Determination of the pressure at which Mg2GeSnO6 (R3) attains a given lattice parameter a

The question to be answered is at which pressure the lattice parameter a of Mg2GeSnO6 (R3) reaches 5.099 Å, within 0.003 Å. It is answered by calculations with PBEsol in VASP 6.6.1. Calculations can be carried out at the following settings only: 0, 2, 4 and 8 GPa.

A first run is made at 0 GPa, and a value of 5.131 Å is obtained.
The next setting is fixed by the observation that pressure usually shortens the lattice parameters. As the present value is too high, the run is made at 4 GPa. It gives 5.099 Å.
This value is accepted, as it lies within the tolerance of the target.